I search for the thickness of a film with (100) faces that gives GeO2 (P4_2/mnm) a minimum direct gap of 2.172 eV, within 0.040 eV. The runs use PBEsol in Quantum ESPRESSO 7.5. Keep in mind that the setup allows 4.4, 6.6, 8.8 and 11.1 Å and nothing else.

The first result, at 6.6 Å, is 2.387 eV.

Too high so far, and one point does not show which way to move. A second run at 8.8 Å gives 2.162 eV.

That result is close enough to 2.172 eV, and the search ends after two runs.